The biaxial strain in the (0001) plane at which the volume per atom of Zn2HgTe2Se (P3m1) reaches 26.898 Å³, within 0.090 Å³, is sought. It is determined by calculations with PBEsol in GPAW. The available settings are restricted to -3.6, -2.4, -1.2 and 0 %.

At −3.6 %, a value of 26.713 Å³ is obtained. Because stretching a crystal usually gives it more volume, a value that is too low indicates on which side the search should continue. Accordingly, −2.4 % is tried next, and 27.141 Å³ is obtained. The results for −3.6 % and −2.4 %, two adjacent settings, bracket the target of 26.898 Å³, yet neither lies within the tolerance, so no setting can be given. Of the two, −3.6 % comes closest, with 26.713 Å³. The target is reached at about −3.1 % when a straight line is drawn between the two results.